**Tuning the lattice parameter a of VPb2Se2ClO8 (P2_1) through the pressure**

This search seeks the pressure for which the lattice parameter a of VPb2Se2ClO8 (P2_1) equals 8.1073 Å within 0.0200 Å. All runs are r2SCAN calculations in VASP 6.6.1. Only the settings 0, 2, 4 and 6 GPa are available for calculation.

Run 1 is at 0 GPa and gives 8.3882 Å. The last result was too high. The relevant physical fact is that pressure usually shortens the lattice parameters. Accordingly, 2 GPa was chosen next. This run gave 8.2298 Å. Drawing a straight line through the last two runs gives about 3.5 GPa. At 4 GPa, the nearest available setting, the result is 8.1172 Å. This result matches the target of 8.1073 Å within the tolerance. The search ends here, after three runs.